### A search over crystals of the NiAs type for a given maximum zone-centre phonon frequency without LO shift

The task is to pick out, from 9 crystals of the NiAs type, a crystal whose maximum zone-centre phonon frequency without LO shift is 279.7 cm⁻¹ within 10.0 cm⁻¹. Each candidate is calculated in turn with PBE, using SIESTA.

Earlier calculations give the volume per atom for every candidate, as follows:

```json
[
  {"candidate": "BaS", "volume per atom (Å³)": 33.331},
  {"candidate": "TaGe", "volume per atom (Å³)": 17.133},
  {"candidate": "AlP", "volume per atom (Å³)": 16.354},
  {"candidate": "HfN", "volume per atom (Å³)": 11.829},
  {"candidate": "ZrN", "volume per atom (Å³)": 12.204},
  {"candidate": "SiGe", "volume per atom (Å³)": 18.721},
  {"candidate": "NbCu", "volume per atom (Å³)": 16.640},
  {"candidate": "TaN", "volume per atom (Å³)": 10.805},
  {"candidate": "NbN", "volume per atom (Å³)": 10.809}
]
```

The choice was guided by earlier results for crystals of the NiAs type, where those with a larger volume per atom mostly had a lower maximum zone-centre phonon frequency without LO shift. I started with TaN, which gave 653.0 cm⁻¹. Since the result is above the target, I moved to a larger volume per atom and took SiGe (18.721 Å³), which gave 261.1 cm⁻¹. A linear estimate from the last two results points to a volume per atom of about 18.345 Å³. I took TaGe, the nearest of those left with 17.133 Å³, and got 282.0 cm⁻¹. That matches the target of 279.7 cm⁻¹ within the tolerance, so this is the crystal I was looking for. It took three runs to find it.